## On finding a specified density among crystals of the NiAs type

This section searches 11 crystals of the NiAs type for a density of 5.7 g/cm³ within 0.2 g/cm³, calculating one candidate at a time with PBE in VASP. The candidates are listed below with their mean atomic mass, which is known beforehand.

```
candidate  mean atomic mass (u)
VN                           32
CrP                          41
LaAs                        107
CrAs                         63
CdSb                        117
CrSb                         87
ZnIr                        129
BeS                          21
BP                           21
CrN                          33
LaBi                        174
```

Earlier results for crystals of the NiAs type show that those with a higher mean atomic mass mostly have a higher density. This guides the choice of the next candidate.

Starting with ZnIr, one obtains 12.2 g/cm³.

This is too high, so a crystal with a lower mean atomic mass is taken next: BeS, with a mean atomic mass of 21 u. It gives 2.8 g/cm³.

Joining the two most recent results by a straight line indicates a mean atomic mass of about 54 u. Among those left, CrAs (63 u) lies nearest and gives 6.5 g/cm³.

A linear estimate from the last two results puts the target near a mean atomic mass of 54 u. The closest remaining candidate is CrP, with 41 u, which yields 5.6 g/cm³.

The crystal sought has thereby been found, after four runs in total.